The aim is to locate the thickness of a film with (10-10) faces for which the electron affinity of LiI (wurtzite) comes to 2.20 eV within 0.01 eV, using PBE in GPAW 26.7.0. The calculations can only be done at 4, 7.9, 11.9 and 15.8 Å, not at values in between.

The search begins at 4 Å, which gives 1.85 eV. The first run used the setting at the very end of the range, and its result was too low, so the search continued with the settings on the only side left, beginning with 11.9 Å. It gave 2.17 eV. The last step went the right way but not far enough, so the next run is further on at 15.8 Å, giving 2.20 eV. The run at 15.8 Å gives 2.20 eV, which satisfies the target, and the search ends after three runs.